The aim is to find the strain along [0001] under uniaxial stress at which Au (P6_3/mmc) has a Fermi velocity of 12.941 ×10⁵ m/s, to within 0.005 ×10⁵ m/s. Each trial setting is calculated with PBEsol using GPAW 26.7.0. Runs are available at -1.5, -0.75, 0, +0.75 and +1.5 % and at no other settings.

At 0 %, the starting point, the calculation yields 12.917 ×10⁵ m/s. The value lies below the target. One point does not show the direction of change, so we try -0.75 % next and get 12.892 ×10⁵ m/s. At +0.75 %, the available setting closest to the linear estimate of +0.72 % from the last two runs, the result is 12.942 ×10⁵ m/s. The result is close enough to the target of 12.941 ×10⁵ m/s, and no further runs are needed.